## Reaching a target lattice parameter b in BaCaCu2O4 (Amm2) by varying the pressure

To find the pressure at which BaCaCu2O4 (Amm2) has a lattice parameter b of 3.594 Å, within 0.010 Å, a series of PET-OMAD-S calculations was run in UPET 0.3.1. Only the settings 0, 2, 4 and 8 GPa were available for the runs.

The first run, at 0 GPa, gives 3.647 Å. At this point the result is too high. It is known that pressure usually shortens the lattice parameters. This points the search toward 2 GPa, where the value is 3.590 Å. The value is close enough to the target, and the search ends after two runs.